Finding the strain along the line at right angles to a shortest lattice vector under uniaxial stress that gives PbBi2Se4 (single layer) its target band gap

The question for PbBi2Se4 (single layer) is at which strain along the line at right angles to a shortest lattice vector under uniaxial stress its band gap reaches 0.83 eV, within 0.01 eV. We answer it with WC calculations in SIESTA. The choice is restricted to the settings we can actually run, which are 0, +1, +2 and +3 %.

Starting point: +1 %, which gives 0.90 eV.

That is too high, and one run does not show which way to move, so the second run goes at +3 %. It gives 0.76 eV.

A linear estimate from the last two points puts the target near +2.0 %, so we run the closest setting, +2 %, and get 0.83 eV.

That is inside the tolerance, so the search stops here after three runs.